Task: tune the pressure until Cu (fcc) has a volume per atom of 11.091 Å³, within 0.040 Å³. All runs are PET-MAD-S 1.6 in UPET 0.3.1. The available settings are limited to 0, 2.5, 5, 7.5 and 10 GPa, and the answer must be sought among these.

At 7.5 GPa the first run comes out at 10.895 Å³.

With the value too low and knowing that pressure lowers the volume per atom, we step over to 5 GPa. That run gives 11.066 Å³. Close enough to 11.091 Å³, so we're done.